At which pressure does the minimum direct gap of GaAl3N4 (Pm-3m) come to 2.01 eV? The tolerance is 0.03 eV. Runs are done with revPBE in VASP. Calculations can be done for 0, 4, 8 and 16 GPa and for no other settings.

The first run is at 0 GPa. It gives 1.82 eV. An extreme setting was used for the first run. The value it gave was too low. The search can only move one way from there. 4 GPa came next. It gave 1.96 eV.

The value moved toward the target but did not reach it. 8 GPa, further on, gives 2.09 eV. The target 2.01 eV lies between the results for 4 GPa and 8 GPa. These two are neighbours among the available settings. Both results are outside the tolerance. The closest is 4 GPa, at 1.96 eV. Linear interpolation puts the target at about 5.5 GPa.